Searching crystals of two elements for a chosen longitudinal speed of sound

We search 13 crystals of two elements for a longitudinal speed of sound of 3.51 km/s, within 0.10 km/s. Candidates are calculated one by one with r2SCAN+rVV10 in VASP.

The candidates and their known mean atomic mass are as follows.

```
candidate,structure,mean atomic mass (u)
HfIr3,Cu3Au type,188.79
ZrHg3,Cu3Au type,173.25
SnSb,rock salt,120.23
Fe4N,Pm-3m,47.48
TiAs,rock salt,61.39
HfN,rock salt,96.25
SnS,rock salt,75.38
ScSe,NiAs type,61.96
ScIn3,Cu3Au type,97.35
NbB2,P6/mmm,38.18
YSb,rock salt,105.33
Ag3Pd,P-6m2,107.51
MnPt3,Cu3Au type,160.04
```

Earlier results for crystals of two elements link the two properties: a higher mean atomic mass usually means a lower longitudinal speed of sound. We use this to choose. We start with NbB2, which gives 9.16 km/s. This lies above the target. We move to a higher mean atomic mass and pick ZrHg3 (173.25 u). It gives 3.20 km/s. Assuming a straight line through the last two results, the target lies at a mean atomic mass of about 166.22 u. We pick MnPt3, whose mean atomic mass of 160.04 u is closest, and get 4.57 km/s. No crystal was found. Judging by the results and the search rule, the wanted mean atomic mass lies between 160.04 u and 173.25 u. Every untried candidate falls outside this window. The nearest value came from ZrHg3, with 3.20 km/s.